At which strain along [100] under uniaxial stress does the mean nearest-neighbour distance of Al2CuO4 (Imma) reach 1.847 Å, within 0.001 Å? This was determined by PET-OMat-S calculations in UPET. The setting may take the values -3, -2, -1 and 0 % and no others.

The first run, at 0 %, gives 1.858 Å.

So far the value is too high. It is known that stretching a crystal usually moves its atoms apart. The search therefore continues with −2 %, and the result is 1.851 Å.

From a linear estimate based on the last two runs, about −3.1 % is expected to give the target. The calculation is therefore run at −3 % and returns 1.847 Å.

This result is close enough to the target, within the stated tolerance, and the search ends at this point.